Calculations with PBEsol in VASP were used to establish at which pressure the lattice parameter a of YbGdAl2O6 (P-3m1) comes to 3.40 Å, with a tolerance of 0.01 Å. No settings other than 0, 2.5, 5 and 10 GPa are accessible in the calculations.

The first setting tested was 10 GPa, giving 3.37 Å. Because pressure usually shortens the lattice parameters, a result that is too low indicates on which side the next setting lies. 2.5 GPa was therefore run, giving 3.42 Å.

A linear estimate from the last two results places the target near 5.5 GPa. The closest available setting is 5 GPa, which gave 3.40 Å. The required value of 3.40 Å is reproduced within the tolerance. No further settings were tried.

The following table collects every run described in this section, ordered as they were made.

| pressure (GPa) | a (Å) |
|---|---|
| 10 | 3.37 |
| 2.5 | 3.42 |
| 5 | 3.40 |